## Screening crystals that contain phosphorus for a target value of density

Among 12 crystals that contain phosphorus, we look for one whose density comes to 9.4 g/cm³ within 0.1 g/cm³, calculating the density with PBE in VASP for one candidate after another.

Each candidate's mean atomic mass is known beforehand, as the following table shows.

| candidate | structure | mean atomic mass (u) |
|---|---|---|
| AlGa5Sb3As2P | Pm | 77 |
| Al3In3AsP5 | Pmm2 | 55 |
| Al2Ga2PN3 | Amm2 | 33 |
| PdPtPI | P3m1 | 115 |
| AlFePN | P3m1 | 32 |
| Sc2AsPO8 | I-4m2 | 27 |
| In3SbAsP | Imm2 | 95 |
| Ga2In6SbAsP6 | Cm | 76 |
| Al2SbAs2P | Imm2 | 59 |
| Cu2GeAsP | P4mm | 61 |
| Ga2In2As3P | Pm | 78 |
| Al2Ga2AsP2N | Pm | 43 |

Previous calculations on crystals that contain phosphorus indicate that the density is mostly higher where the mean atomic mass is higher. This relation, limited to crystals that contain phosphorus, is used to choose the next candidate. The search starts with In3SbAsP, and the result is 5.2 g/cm³. To raise the result, a crystal with a higher mean atomic mass is chosen, namely PdPtPI at 115 u, and it yields 9.4 g/cm³. That agrees with 9.4 g/cm³ within the tolerance, so this crystal is the one we were looking for.